We search 13 crystals that contain calcium for one with an elastic constant C11 of 251.2 GPa. A deviation of up to 9.0 GPa is accepted. Each candidate is calculated in turn with MACE-MPA-0 in MACE.

Earlier calculations give the formation energy of each candidate. The table lists them.

| candidate | structure | formation energy (eV/atom) |
|---|---|---|
| Ca2InAuO4 | P4/mmm | −1.7468 |
| Ca2TiTaO6 | Fm-3m | −3.1181 |
| Ca2MgOsO6 | Fm-3m | −2.2949 |
| CaGa5 | F-43m | −0.2161 |
| Ca2GaAuO4 | P4/mmm | −1.8267 |
| Ca3Zn2O5 | R-3m | −2.3956 |
| Ca4SbPO | I4mm | −1.6923 |
| BaCaGe2O6 | P4/mmm | −2.2609 |
| Ca2AlAuO4 | P4/mmm | −1.9935 |
| CaNi2Se4 | spinel | −0.4795 |
| Ca3Li3SbAsP | P-6 | −0.9819 |
| Ca2ZrTiO6 | P4/mmm | −3.2033 |
| CaAsCN | R3m | −0.3576 |

We use a rule from earlier results for crystals that contain calcium. In these crystals, the elastic constant C11 mostly falls as the formation energy rises. So a higher formation energy points to a lower elastic constant C11.

First, Ca2ZrTiO6 is calculated. Its elastic constant C11 is 280.6 GPa.

The value lies above the target. So the next candidate should have a higher formation energy. We take Ca2TiTaO6, whose formation energy is −3.1181 eV/atom. The result is 342.4 GPa.

The value for Ca2TiTaO6 went away from the target. This contradicts the rule of thumb. The formation energy is only part of the picture. The search goes on from here. Since the result is too high, the next candidate has a higher formation energy. It is BaCaGe2O6, whose formation energy is −2.2609 eV/atom. The calculation gives 255.7 GPa.

This crystal meets the target within the tolerance. No further candidates are needed.